At which share of Cu replaced by V does the density of states near the Fermi level of Cu (fcc) come to 0.568 states/eV per atom, to within 0.030 states/eV per atom? Calculations with PBEsol in VASP 6.6.1 are used to answer this. Calculations are available only at the following settings: 0, 3.7, 6.25 and 12.5 %.

The initial setting is 3.7 %, and the corresponding result is 0.420 states/eV per atom.

The result lies below the target. To establish the direction of the trend, a second run is performed at 12.5 %, with the result 0.659 states/eV per atom.

From the last two runs, a linear estimate puts the target at about 9.1 %. Of the settings available, 6.25 % lies closest, and there the result is 0.489 states/eV per atom.

Between the neighbouring settings 6.25 % and 12.5 % the result passes the target of 0.568 states/eV per atom, but neither setting comes within the tolerance. The setting 6.25 % gives the closest value, 0.489 states/eV per atom. Interpolating linearly, the target would be reached at roughly 9.2 %.